Screening crystals of two elements for a chosen band gap

Among 13 crystals of two elements, we seek one whose band gap is 1.66 eV, to within 0.30 eV. Each candidate is calculated in turn with RPBE+D3, using GPAW 26.7.0. It should be mentioned that the crystal structures had been relaxed with PBEsol before these values were calculated.

The known values of the mean atomic mass for the candidates are given in the following table.

\begin{tabular}{lr}
\hline
candidate & mean atomic mass (u) \\
\hline
MgO (rock salt) & 20.15 \\
Ga2O3 (R-3c) & 37.49 \\
LaI (NiAs type) & 132.91 \\
BAs (wurtzite) & 42.87 \\
BP (wurtzite) & 20.89 \\
InBi (Pmmn) & 161.90 \\
BeO (P4\_2/mnm) & 12.51 \\
SiC (WC type) & 20.05 \\
SiO2 (P3\_121) & 20.03 \\
BN (wurtzite) & 12.41 \\
SiO2 (I-42d) & 20.03 \\
SrIn2 (P6\_3/mmc) & 105.75 \\
AlAs (wurtzite) & 50.95 \\
\hline
\end{tabular}

Among crystals of two elements, a higher mean atomic mass has mostly gone together with a smaller band gap in earlier results. We use this tendency to choose among the candidates. The first candidate is SiO2 (I-42d). Its band gap comes out as 6.76 eV. Too high a value calls for a higher mean atomic mass. The next candidate is SrIn2, at 105.75 u, and it yields 0.00 eV. The value lies below the target, which points to a crystal with a lower mean atomic mass. For AlAs, with 50.95 u, the result is 1.81 eV. The value is within the tolerance of the target, and this crystal is the one sought.